For WO3 (P4/ncc), the thickness of a film with (100) faces was sought at which the minimum direct gap equalled 2.65 eV to within 0.08 eV. All runs used PBE in CP2K. The calculations could be set up at 5.3, 8, 10.7 and 13.4 Å and at no other settings.

Run one was done at 13.4 Å and gave 1.02 eV. The initial setting was at one end of the range, and the result was too low. All remaining candidates lay on one side of it. The next run used 10.7 Å and gave 1.39 eV. The step had not gone far enough. Going on to 5.3 Å gave 2.69 eV. This was within the tolerance, and the search ended after three runs.